For CdCu2GeSe4 (I-42m), the energy above the undeformed crystal is to be brought to 35 meV/atom within 2 meV/atom by choosing the isotropic strain. Runs use PBEsol in the unnamed code. Calculations are limited to +0.75, +1.5, +2.25 and +3 %.

The search begins at +2.25 %, which gives 20 meV/atom.
+3 % is tried next because the value so far is too low and the energy rises as the crystal is deformed further. The result is 34 meV/atom.
That meets the target: at +3 % the value is 34 meV/atom, against 35 meV/atom, after two runs.